At what share of Ti replaced by Hf does the band gap of ZrTi3O8 (C222) come to 5.926 eV, within 0.100 eV? Calculations with HSE06 in VASP will settle this. Before these calculations, the structures had been relaxed with a different method, PBE. The calculations are limited to a fixed set of settings, namely 0, 33.3, 66.7 and 100 %, and no values in between are available.

A first run at 66.7 % yields 4.489 eV.

The result lies below the target, and one run alone does not tell us the direction. At 100 % we get 5.869 eV.

With this the target of 5.926 eV is reached within the tolerance, and the search ends after two runs.